This section searches for the biaxial strain in the (001) plane at which CuBSe2 (I-42d) has a mean nearest-neighbour distance of 2.1773 Å, within 0.0005 Å. The runs use PBEsol in CP2K. No values are stored for settings other than 0, +0.5, +1 and +1.5 %.

Starting at 0 % gives a value of 2.1677 Å.

So far the result is too low, and stretching a crystal usually moves its atoms apart. This points to +0.5 % as the next setting. It gives 2.1709 Å.

A straight line through the last two runs reaches the target at about +1.50 %. The nearest available setting is +1.5 %, which gives 2.1771 Å.

Since this lies within the tolerance of the target, no further runs are needed.